Screening of crystals of space group R-3m that contain molybdenum by Fermi velocity

Which of 10 crystals of space group R-3m that contain molybdenum has a Fermi velocity of 5.8 ×10⁵ m/s, within 0.1 ×10⁵ m/s? The Fermi velocity is calculated for one candidate at a time, with PBE in VASP.

The candidates are listed below together with their known mean atomic mass.

```
candidate  mean atomic mass (u)
ZrMoGe2                      83
W3Mo                        162
WMo3                        118
NbMo                         94
RuMoN2                       56
TaMo                        138
NbMoN2                       54
ZrMoC2                       53
CrMoC2                       43
CoMo                         77
```

Among crystals of space group R-3m that contain molybdenum, a higher mean atomic mass has mostly been found together with a higher Fermi velocity in earlier results, and the selection was guided accordingly.

1. The search begins with NbMoN2, which gives 5.4 ×10⁵ m/s.
2. The last value lies below the target. Moving to a higher mean atomic mass, RuMoN2 (56 u) is calculated, and 4.5 ×10⁵ m/s is obtained.
3. The result for RuMoN2 does not follow the rule of thumb and lies further from the target. Other factors besides the mean atomic mass evidently play a part. The search continues. Since the value is too low, a candidate with a higher mean atomic mass is chosen. NbMo (94 u) gives 5.7 ×10⁵ m/s.

The target of 5.8 ×10⁵ m/s is matched within the tolerance by this crystal, and the search was closed after three runs.